One candidate at a time, the Fermi velocity is calculated with PBE in GPAW until one of 13 crystals of the NiAs type gives 4.2 ×10⁵ m/s within 0.2 ×10⁵ m/s. Candidates and their volume per atom from prior calculations:

```json
[
  {"candidate": "CrP", "volume per atom (Å³)": 12.35},
  {"candidate": "SnP", "volume per atom (Å³)": 22.23},
  {"candidate": "InBi", "volume per atom (Å³)": 31.63},
  {"candidate": "NbAs", "volume per atom (Å³)": 17.63},
  {"candidate": "InAs", "volume per atom (Å³)": 23.97},
  {"candidate": "PdSb", "volume per atom (Å³)": 21.12},
  {"candidate": "CrAs", "volume per atom (Å³)": 16.22},
  {"candidate": "PtPb", "volume per atom (Å³)": 22.99},
  {"candidate": "RhTe", "volume per atom (Å³)": 20.39},
  {"candidate": "InSb", "volume per atom (Å³)": 29.06},
  {"candidate": "CuSe", "volume per atom (Å³)": 17.30},
  {"candidate": "AgAs", "volume per atom (Å³)": 20.47},
  {"candidate": "PtGe", "volume per atom (Å³)": 17.61}
]
```

The choice of candidate relies on earlier results for crystals of the NiAs type, in which a larger volume per atom mostly came with a higher Fermi velocity. The first candidate, PtPb, gives 7.5 ×10⁵ m/s. The result is too high. The next candidate is CuSe, with a smaller volume per atom of 17.30 Å³. It gives 5.4 ×10⁵ m/s. Straight-line estimate: volume per atom 14.05 Å³. Next: CrP, at 12.35 Å³. Result 3.4 ×10⁵ m/s. The last two results, joined by a straight line, place the target near a volume per atom of 14.33 Å³. Of the remaining candidates, CrAs (16.22 Å³) is closest. Result 4.2 ×10⁵ m/s. The target was 4.2 ×10⁵ m/s, and this crystal meets it. Search stopped after four runs.